### The minimum optical phonon frequency of Li2CuSb (F-43m) as a function of biaxial strain in the (001) plane: work so far

At which biaxial strain in the (001) plane does Li2CuSb (F-43m) reach a minimum optical phonon frequency of 127.3 cm⁻¹, within 0.4 cm⁻¹? We settle this with PBEsol calculations done in VASP. We can run the calculation at -1, 0, +1 and +2 %, but not at settings between these values.

At 0 %, the starting point, the result is 130.9 cm⁻¹. Too high, and with one run we do not know in which direction to change the setting. The second run, at -1 %, gives 132.6 cm⁻¹. A straight line through the last two runs reaches the target at about +2.1 %. The nearest setting available is +2 %, and it gives 123.9 cm⁻¹. Taking a straight line through the last two runs, we expect the target near +0.8 %. The run at +1 %, the nearest setting available, gives 127.1 cm⁻¹. That result falls inside the tolerance, and the search ends after four runs.